TiN (rock salt): setting the density by strain along [001] under uniaxial stress

The task for TiN (rock salt) is to find the strain along [001] under uniaxial stress that brings its density to 5.458 g/cm³, within 0.005 g/cm³, using PBEsol calculations in VASP. Runs can be done at -0.8, 0, +0.8 and +1.6 % only.

At 0 %, the first calculation returns 5.522 g/cm³. Result too high at this point. It is known that stretching a crystal usually lowers its density. Following that, +1.6 % was tried and gave 5.461 g/cm³. Close enough to 5.458 g/cm³. Done after two runs.